We looked for the strain along [001] under uniaxial stress that brings the minimum optical phonon frequency of NiSi2 (fluorite) to 310.79 cm⁻¹ (tolerance 0.70 cm⁻¹), calculating with PET-OMAD-S in UPET 0.3.1. The settings open to us are limited to -4.5, -3, -1.5 and 0 %.

At 0 % the result is 312.64 cm⁻¹. Starting from an extreme setting gave a value above the target. That leaves only the settings on one side, and -1.5 % comes next, at 310.87 cm⁻¹. That meets the tolerance, and the search finishes after two runs.